### Exercise: screening crystals of two elements by Debye temperature

We look for a crystal with a Debye temperature of 376.57 K, give or take 20.00 K, among 10 crystals of two elements. The calculations use PBEsol+D3 in GPAW and are done for one candidate at a time.

For each candidate, the mean atomic mass is known in advance. It is listed here.

| candidate | mean atomic mass (u) |
|---|---|
| GeC (zinc blende) | 42 |
| InN (zinc blende) | 64 |
| SnC (zinc blende) | 65 |
| BeSe (wurtzite) | 44 |
| BeSe (zinc blende) | 44 |
| GaAs (zinc blende) | 72 |
| GaP (zinc blende) | 50 |
| BaS (rock salt) | 85 |
| BeSe (rock salt) | 44 |
| SiC (zinc blende) | 20 |

We can be guided by a trend seen before in crystals of two elements: those with a higher mean atomic mass mostly have a lower Debye temperature.

1. The first candidate is BaS, and its Debye temperature comes out as 254.79 K.
2. Since the value is too low, we look for a lower mean atomic mass. GaAs, at 72 u, gives 328.90 K.
3. A straight line through the last two results puts the target at a mean atomic mass of about 64 u. Of the remaining crystals, InN comes nearest (64 u), and it gives 362.68 K.

The result fits the target of 376.57 K, so this is the crystal we wanted. In all, the search took three runs.